## Controlling the volume per atom of SrTiO3 (cubic perovskite) with the strain along [001] under uniaxial stress

The question is at which strain along [001] under uniaxial stress the volume per atom of SrTiO3 (cubic perovskite) reaches 11.711 Å³, within 0.009 Å³. I answered it with PET-OMAD-S calculations in UPET. We can run the calculations at -3, -2, -1 and 0 % and at no other setting.

I started at 0 %, which gives 11.770 Å³. So far the value is too high. The next setting follows from the fact that stretching a crystal usually gives it more volume, which points to −2 %. Its result is 11.644 Å³. The straight line through the two most recent points crosses the target at about −0.9 %. Running at −1 %, the nearest option, gives 11.706 Å³. That is within the tolerance, so the search stops here.